For Ru (hcp), which pressure brings the density to 12.59 g/cm³? We accept a result within 0.01 g/cm³. Calculations are done with WC, using Quantum ESPRESSO. The available settings are 0, 2, 4 and 6 GPa. No other values can be run.

We start at 0 GPa. The result is 12.48 g/cm³. The current result is too low. We know that pressure raises the density. So we move to 4 GPa. The result there is 12.63 g/cm³. A straight line through the last two runs reaches the target at about 2.9 GPa. The nearest available setting is 2 GPa. It gives 12.56 g/cm³. We stop here with no setting found. The results for 2 GPa and 4 GPa lie on either side of 12.59 g/cm³, and no setting lies between them. Both miss the tolerance. The closest result is 12.56 g/cm³, from 2 GPa. The target would be reached at about 2.9 GPa on a straight line.